# Screening of crystals of three elements by band gap

The search covers 12 crystals of three elements and seeks a band gap of 0.49 eV, within 0.09 eV. The band gap of each candidate is calculated separately with PBEsol in Elk. The crystal structures used in these calculations had previously been relaxed with r2SCAN.

Each candidate's mean atomic mass is known in advance and appears in the following table.

| candidate | mean atomic mass (u) |
|---|---|
| MgNbPt2 (P4/mmm) | 126.84 |
| RbCaF3 (cubic perovskite) | 36.51 |
| ZnCdTe2 (R3m) | 108.25 |
| TiNbGe4 (F222) | 71.88 |
| K3AuO (Pm-3m) | 66.05 |
| AlInO2 (I4mm) | 43.45 |
| Mg2AuAs (Heusler) | 80.13 |
| GeSnO4 (Cmmm) | 42.56 |
| Lu3ScSb4 (Pm-3m) | 132.11 |
| VCoSi (half-Heusler) | 45.99 |
| AgPO3 (R-3c) | 37.37 |
| Zn2SeS (P-4m2) | 60.45 |

Within crystals of three elements, earlier results link a higher mean atomic mass to a smaller value of band gap in most cases. The candidates are chosen accordingly. First, GeSnO4 is calculated, giving a band gap of 1.00 eV. The result lies above the target. The search therefore moves to VCoSi, whose mean atomic mass is higher at 45.99 u, and obtains 0.54 eV. The crystal therefore meets the requirement, and no further candidate is examined.